In this exercise I search 11 crystals of space group P4/mmm for a density of states near the Fermi level of 1.15 states/eV per atom, within 0.03 states/eV per atom, calculating one candidate at a time with r2SCAN in Quantum ESPRESSO. The crystal structures come from an earlier relaxation with PBEsol. The following table gives the known mean atomic mass of every candidate.

```
candidate	mean atomic mass (u)
TiAl	37.4
AgMo3	98.9
Hf2VRh	127.7
Fe6CoPt	73.6
Fe6NiPt	73.6
Mn2NiPt	90.9
NiIrSi4	60.5
MnCo2Ni2W5	120.9
ZrMoC2	52.8
Y2PCl3	52.5
Hf2CN	95.7
```

To pick candidates, I rely on what earlier results show for crystals of space group P4/mmm: those with a higher mean atomic mass mostly have a higher density of states near the Fermi level.

The first candidate is Fe6CoPt, and its density of states near the Fermi level comes out as 0.37 states/eV per atom. Since the value is too low, I move to MnCo2Ni2W5, whose mean atomic mass is higher at 120.9 u. The result is 1.14 states/eV per atom. With this result I have found the crystal I was looking for.